Our aim was to locate the biaxial strain in the (001) plane at which ZrHfTi2O8 (Cm) has a band gap of 2.743 eV, allowing a deviation of 0.005 eV, and we did this through a series of PBEsol calculations in VASP. Our runs are restricted to -2.4, -1.6, -0.8 and 0 %, which means any answer must come from among these points.

A first run at 0 % yielded 2.699 eV.

After the first run, made at an extreme of the range, came out too low, the direction of the search was fixed, and the following run at -1.6 % produced 2.743 eV. Since this is within the tolerance, the search was complete.